Out of 12 crystals that contain germanium, the goal is one with a minimum direct gap of 3.021 eV, within 0.100 eV. Candidates are calculated one after another with r2SCAN in GPAW.

The volume per atom of every candidate is available from previous calculations, listed below.

| candidate | structure | volume per atom (Å³) |
|---|---|---|
| Hg2GeSe4 | I-4 | 27.237 |
| Si3Ge4Sn | Cm | 23.068 |
| MgGeN2 | R-3m | 9.416 |
| Si5Ge6Sn | Cm | 22.510 |
| BeGeAs2 | I-42d | 19.835 |
| SiGe2Sn | I-42d | 24.679 |
| Si3Ge | C2/m | 20.822 |
| GeO2 | P6_422 | 16.511 |
| HfSi2GeO8 | Immm | 9.437 |
| SiGeO4 | P-42_1m | 8.587 |
| ZrTiGe2O6 | I4mm | 13.366 |
| Si5Ge6Pb | Cm | 22.823 |

What helps in picking candidates is that, for crystals that contain germanium, earlier results mostly pair a larger volume per atom with a smaller minimum direct gap. The first candidate is SiGe2Sn, and its minimum direct gap comes out at 0.786 eV. The result is below the target, so I moved to a crystal with a smaller volume per atom, namely ZrTiGe2O6 (13.366 Å³). That gives 2.969 eV. So this crystal is the one, found after two runs.